This memo tracks a search on FeS2 (Pnnm). The strain along [010] under uniaxial stress is varied until the effective hole mass is 0.943 mₑ within 0.007 mₑ. All runs use TPSS in VASP. The run grid is fixed at -1.2, 0, +1.2 and +2.4 %. Points between these settings cannot be run.

We begin at 0 % and get 0.834 mₑ. The result falls short. A second setting is needed to see the slope. At −1.2 % we get 0.793 mₑ. A straight line through the last two runs reaches the target at about +3.2 %. The nearest available setting is +2.4 %. It gives 0.940 mₑ. This is within the tolerance. The search ends after three runs.